On the share of Zn replaced by Mg required for a given lattice parameter a of Zn2SiSnO6 (R3)

The question considered here is which share of Zn replaced by Mg gives Zn2SiSnO6 (R3) a lattice parameter a of 5.0736 Å, to within 0.0010 Å. It is answered with PBEsol calculations carried out in VASP. The set of settings at which calculations were possible is limited to 0, 25, 50, 75 and 100 %.

The search begins at 50 %, where the value obtained is 5.0706 Å.

The result falls short of the target, but one run alone does not show which way to move. A second run at 100 % gives 5.0434 Å.

The change took the value further from the target. Reversing direction, a run at 25 % gives 5.0742 Å.

This lies within the tolerance around the target of 5.0736 Å, and the search ends after three runs.

The complete sequence of runs is given in the table that follows, beginning with the earliest.

<table>
<tr><th>share replaced (%)</th><th>a (Å)</th></tr>
<tr><td>50</td><td>5.0706</td></tr>
<tr><td>100</td><td>5.0434</td></tr>
<tr><td>25</td><td>5.0742</td></tr>
</table>